Which of 11 crystals of space group Cmc2_1 reaches a band gap of 2.1 eV, within 0.1 eV? To answer this, the band gap is calculated with PBE in the unnamed code, one candidate after another. The table below gives the formation energy of the candidates, taken from earlier calculations.

| candidate | formation energy (eV/atom) |
|---|---|
| Ba2YInTe5 | -1.325 |
| ScTaO4 | -3.064 |
| Ge2N2O | -0.499 |
| Ti2N2O | -1.827 |
| TaAlO4 | -2.698 |
| Na2GeO3 | -1.774 |
| MgZn2O3 | -1.826 |
| NbAlO4 | -2.619 |
| NiRu3 | 0.089 |
| Ag2CS3 | 0.128 |
| Cd2HgS3 | -0.487 |

For crystals of space group Cmc2_1, earlier results indicate that a higher formation energy mostly comes with a smaller band gap. This relation is used to direct the search.

The first crystal calculated is Ag2CS3, which gives 0.3 eV. The result lies below the target, so the next candidate should have a lower formation energy. This is Ba2YInTe5, whose formation energy is -1.325 eV/atom, and it yields 0.7 eV. With the value too low, the next choice is NbAlO4, which has a lower formation energy of -2.619 eV/atom and gives 3.2 eV. A linear estimate from the two latest results gives a formation energy of about -2.050 eV/atom for the target, and Ti2N2O, which at -1.827 eV/atom comes nearest among the remaining crystals, gives 2.1 eV. This crystal is therefore the one that was sought, and the search ends here.